At which share of Ga replaced by Al does the Young's modulus of Ga2Au (antifluorite) come to 34 GPa, to within 2 GPa? We answer this question with SevenNet-l3i5 calculations in SevenNet 0.13.0. Calculations are available only at the following settings: 0, 25, 62.5, 87.5 and 100 %.

We begin at 25 %, which yields 18 GPa.

The result lies below the target. To learn in which direction to move, we make a second run at 87.5 % and obtain 51 GPa.

Drawing a straight line through the two most recent points, we expect the target at roughly 55 %. The closest setting we can use is 62.5 %. It gives 35 GPa.

The result therefore meets the target within the tolerance. In total, three runs were needed.